### Biaxial strain in the (110) plane as a handle on the mean nearest-neighbour distance of LaYSc2O6 (I-42m)

For LaYSc2O6 (I-42m), the task is to tune the biaxial strain in the (110) plane until the mean nearest-neighbour distance is 2.1267 Å to within 0.0007 Å. The calculations were done with PBEsol in GPAW 26.7.0. For reference, the setup only allows runs at 0, +0.5, +1 and +1.5 %.

I started at +1.5 % and got 2.1280 Å. The current value is too high, and stretching a crystal usually moves its atoms apart. That makes +1 % the sensible next step. It gave 2.1246 Å. The target of 2.1267 Å falls between the results for +1 % and +1.5 %, two neighbouring settings, yet neither one is close enough. +1.5 % comes nearest at 2.1280 Å. Interpolating linearly between them puts the target at roughly +1.31 %.